Here 12 films with (11-20) faces are checked one at a time for an ionisation energy of 5.4 eV, to within 0.1 eV, using SCAN in VASP 6.6.1. Relaxation of the structures was done separately, with PBEsol.

We have the band gap for all candidates from earlier calculations. They are listed here.

```
candidate,crystal structure,film,band gap (eV)
LaYS3(11-20),P3m1,9.0 Å,2.57
MgGeN2(11-20),P3m1,9.6 Å,1.04
SnPbTeSe(11-20),R3m,6.6 Å,0.44
AlN(11-20),wurtzite,9.4 Å,3.51
Zn2Cd3Se2S3(11-20),R3m,4.1 Å,2.56
SnPbTeS(11-20),R3m,8.6 Å,1.00
ZrSiC2(11-20),R3m,9.9 Å,0.99
Zn4CdSe5(11-20),R3m,8.1 Å,2.18
Mg2AsI(11-20),P3m1,4.1 Å,1.76
AlGaInSb3(11-20),P3m1,8.9 Å,0.81
CsVBr3(11-20),P6_3/mmc,7.5 Å,1.74
AlGa3AsP3(11-20),R3m,5.8 Å,0.54
```

We can use a trend seen before in films with (11-20) faces: a larger band gap mostly comes with a higher ionisation energy. It points to the next candidate.

For SnPbTeS(11-20), the first candidate, the calculation gives 4.6 eV. The value falls short, so we pick Mg2AsI(11-20), with a larger band gap of 1.76 eV. Its result is 5.2 eV. The linear estimate is a band gap of about 2.01 eV. Zn4CdSe5(11-20), whose band gap is 2.18 eV, comes nearest and gives 6.0 eV. The window for the band gap is 1.76 eV to 2.18 eV, based on the results so far and the rule guiding the search. Checked against the untried candidates, it comes up empty. The nearest value we found was 5.2 eV, for Mg2AsI(11-20). The search ends without a match.